Biaxial strain in the (0001) plane and the band gap of HfSnS4 (P-3m1)

r2SCAN calculations in VASP 6.6.1 locate the biaxial strain in the (0001) plane that gives HfSnS4 (P-3m1) a band gap of 1.20 eV, within 0.01 eV. The crystal structures come from an earlier relaxation with PBE+D3(BJ). We can run calculations only at -1.2, 0, +1.2 and +2.4 %.

The search begins at 0 %, which gives 1.23 eV. That lies above the target. One run cannot show which way to move, so the next run goes to -1.2 % and gives 1.24 eV. The direction is wrong. A run on the other side, at +1.2 %, yields 1.20 eV. This is close enough to 1.20 eV to meet the tolerance, so no further runs follow.